# Finding the thickness of a film with (11-20) faces for a target electron affinity in Y2O3 (P-3m1)

This search concerns Y2O3 (P-3m1) and its electron affinity. The target is 1.457 eV, with a tolerance of 0.007 eV. The setting to vary is the thickness of a film with (11-20) faces, and the runs use HSE06@PBE in GPAW. The geometries come from an earlier relaxation with PBE, a separate method. The available settings are limited to 5.5, 7.3, 9.2 and 11 Å.

The search starts at 7.3 Å. The result is 1.392 eV.

The first value lies below the target. One run cannot tell which way to move. A second run at 11 Å gives 1.310 eV.

That step led away from the target. The next setting, 5.5 Å, lies on the other side. It yields 1.454 eV.

This value is close enough to 1.457 eV. The search ends after three runs.